Among 14 crystals that contain tin, the search looks for an effective electron mass of 0.59 mₑ, within 0.02 mₑ. Each candidate receives its own calculation with PBEsol in the unnamed plane-wave code. The following table gives the band gap of each candidate from earlier calculations.

| candidate | structure | band gap (eV) |
|---|---|---|
| Si8SnC3 | Cm | 0.32 |
| MgGa2SnN4 | Pm | 0.88 |
| Si3SnO8 | Immm | 3.56 |
| Si2GeSnO8 | C2 | 3.40 |
| BaSn2PbO6 | P4/mmm | 1.16 |
| Cs4GeSnI7Cl5 | P1 | 0.43 |
| Zn2Sn2AsP3 | C2 | 0.55 |
| Si4GeSnN8 | Pm | 2.72 |
| Mg5Sn2O7 | C2/m | 1.06 |
| CdSnSe2 | R3m | 0.52 |
| Cs2SnBr6 | Fm-3m | 1.27 |
| HfSnO4 | Pmma | 2.89 |
| Ti2GeSnO8 | Immm | 1.54 |
| CsRbSnCl6 | F-43m | 2.52 |

In earlier results for crystals that contain tin, the effective electron mass is mostly larger when the band gap is larger. The candidates are chosen with this in mind.

The first result, for HfSnO4, is 0.80 mₑ. That is too high, so the next candidate has a smaller band gap: Ti2GeSnO8, with a band gap of 1.54 eV. It gives 0.57 mₑ. This matches the target of 0.59 mₑ, and the search ends after two runs.